**A set density sought among crystals of three elements**

Of 11 crystals of three elements, one was sought with a density of 3.988 g/cm³, within 0.200 g/cm³. The density was calculated candidate by candidate, using PBE in the unnamed code.

The mean atomic mass of each candidate was already known:

| candidate | mean atomic mass (u) |
|---|---|
| Ge2Pb3C (P3m1) | 129.81 |
| CaMnS2 (I4_1/amd) | 39.78 |
| GdScO3 (P3m1) | 50.04 |
| NaW2S4 (P2/m) | 74.13 |
| Si4SnC5 (P3m1) | 29.11 |
| Na3LiO2 (Ibam) | 17.98 |
| ZrTi3Si4 (Cmc2_1) | 43.40 |
| VBO3 (R-3c) | 21.95 |
| BaZn4Si3 (P4/mmm) | 60.39 |
| Y5Si3B (P6_3/mcm) | 59.96 |
| V3Cd8Pd (P4/mmm) | 96.54 |

Among crystals of three elements, a higher mean atomic mass had mostly gone with a higher density in earlier results. The search was steered by this.

The first crystal calculated was Na3LiO2, with a result of 1.959 g/cm³.

Below target, so the search went to GdScO3, whose mean atomic mass of 50.04 u is higher. Result: 6.409 g/cm³.

Fitting a straight line to the last two results pointed to a mean atomic mass of about 32.60 u. Next was Si4SnC5, with 29.11 u, the nearest available. Result: 4.166 g/cm³.

That matched the target of 3.988 g/cm³ within the tolerance, and the search among crystals stopped here.